We search 9 crystals that contain zinc for a band gap of 2.0 eV, within 0.1 eV, calculating one candidate at a time with LDA in FLEUR. The geometries were taken from an earlier relaxation with r2SCAN, a method different from the one used here.

The following list gives the known mean atomic mass for all candidates.

| candidate | structure | mean atomic mass (u) |
|---|---|---|
| Mg4ZnCdO6 | P-3m1 | 30.9 |
| Sr3ZnO4 | Cmmm | 49.0 |
| MgZn2O3 | P3m1 | 33.8 |
| ZnSe | zinc blende | 72.2 |
| Mg5ZnO6 | Cmmm | 23.6 |
| Zn2SeS | P-4m2 | 60.4 |
| TiZnO3 | R-3 | 32.2 |
| HfZn2SiO6 | P2_1/c | 43.3 |
| Li3ZnAg4 | Im-3m | 64.7 |

Among crystals that contain zinc, a higher mean atomic mass has mostly gone together with a smaller band gap in earlier results. This trend, which we apply only within crystals that contain zinc, guides our choice. The search starts with HfZn2SiO6, for which the result is 3.3 eV. The result is too high, so we pick Li3ZnAg4, which has a higher mean atomic mass of 64.7 u. Its calculation gives 0.0 eV. A straight line through the last two results puts the target at a mean atomic mass of about 51.7 u. Of the candidates left, Sr3ZnO4 comes nearest with 49.0 u, and it gives 1.8 eV. After three runs, the search stops without finding the crystal it was meant to find. The rule behind the search and the values obtained so far place the wanted mean atomic mass between 43.3 u and 49.0 u, but no remaining candidate has a mean atomic mass in that range. Of the crystals computed, Sr3ZnO4 came closest, with 1.8 eV.